The question addressed here is which biaxial strain in the (100) plane yields a net spin moment per atom of 1.09 μB for MnCo6Pt (P4/mmm), within 0.01 μB. It is answered by PBEsol calculations in VASP. The settings accessible to the calculations are restricted to -0.75, 0, +0.75 and +1.5 %.

At 0 %, a value of 1.18 μB is obtained.

The result exceeds the target. The direction of change cannot be inferred from one run alone, so a second run is made at +1.5 %. It gives 1.32 μB.

The straight line through the two latest values crosses the target at roughly -0.96 %. Accordingly, -0.75 % is chosen as the nearest available setting, and 1.10 μB is obtained.

This result meets the target within the tolerance. The search was accordingly concluded, three runs having been made in all.